Tuning the density of NbS (WC type) through the share of S replaced by Se

My goal was a density of 6.683 g/cm³ for NbS (WC type), within 0.070 g/cm³, by adjusting the share of S replaced by Se. I did the calculations in the unnamed code at the r2SCAN level. Runs are possible only at 0, 25, 50, 75 and 100 %.

My first run, at 25 %, gave 6.987 g/cm³. Since the value was too high and one run says nothing about the direction, I checked 0 % too and found 6.640 g/cm³. This meets the target of 6.683 g/cm³ within the tolerance, and I ended the search after two runs.